Question: which of the 13 crystals that contain hafnium has a density of states at the Fermi level of 0.35 states/eV per atom, within 0.04 states/eV per atom? I calculate the density of states at the Fermi level with PBE in Quantum ESPRESSO 7.5, one candidate at a time. The geometries come from an earlier relaxation with PBEsol.

I already have the mean atomic mass for each of them:

```
candidate  structure  mean atomic mass (u)
Sr2HfNbO6     P4/mmm                 54.26
HfMoN         Pmn2_1                 96.15
HfNbPb2O6     P4/mmm                 78.18
HfTiN         Pmn2_1                 80.12
HfSi2           Fddd                 78.22
HfTaPb2O6      Fm-3m                 86.98
Ba2HfNbO6     P4/mmm                 64.21
HfTaNi2       P4/mmm                119.21
HfNbNi2       P4/mmm                 97.20
ZrHfN         Pmn2_1                 94.57
HfAlN         Pmn2_1                 73.16
Mg2HfNbO6     P4/mmm                 41.60
HfVNi2        P4/mmm                 86.70
```

In earlier results for crystals that contain hafnium, mean atomic masses and densities of states at the Fermi level mostly rise together, a higher mean atomic mass with a higher density of states at the Fermi level. That guides which candidate I try.

For Ba2HfNbO6, the first candidate, the density of states at the Fermi level is 0.24 states/eV per atom. Since the value is too low, I pick HfAlN, whose mean atomic mass is higher at 73.16 u. Result: 0.32 states/eV per atom. This is the crystal sought. Search finished after two runs.